Here we search 12 crystals of three elements for a mean nearest-neighbour distance of 2.83 Å within 0.03 Å. We run r2SCAN+SOC calculations in the unnamed code, one candidate after the other. The mean atomic mass of all candidates is known beforehand and is given in the table.

| candidate | structure | mean atomic mass (u) |
|---|---|---|
| GaAlN2 | P4/mmm | 31.18 |
| Ti3Cu2W | P4/mmm | 75.76 |
| NiPtSi2 | Pmc2_1 | 77.49 |
| InAu6Bi5 | R32 | 195.13 |
| MgHgTe2 | I-42d | 120.02 |
| Co2Sn3Pb | Fmm2 | 113.53 |
| TaVC2 | P4/mmm | 63.98 |
| TaNbP2 | Cm | 83.95 |
| PtTeSe | P3m1 | 133.88 |
| PdIrGe2 | P2_1/c | 110.97 |
| TaNb5N6 | P-6m2 | 60.79 |
| MoSiGe | I4mm | 65.55 |

For crystals of three elements, earlier results give a useful rule: the mean atomic mass and the mean nearest-neighbour distance mostly rise together, so a higher mean atomic mass points to a larger mean nearest-neighbour distance. We let this guide the search.

The search starts at TaNb5N6, and the mean nearest-neighbour distance we obtain is 2.21 Å.

Since we are below the target, we move to a higher mean atomic mass. The candidate is PtTeSe (133.88 u), and it gives 2.61 Å.

We fell short, so next comes InAu6Bi5, whose mean atomic mass of 195.13 u is higher. Its result is 2.85 Å.

So this crystal fits the target within the tolerance, and we stop here.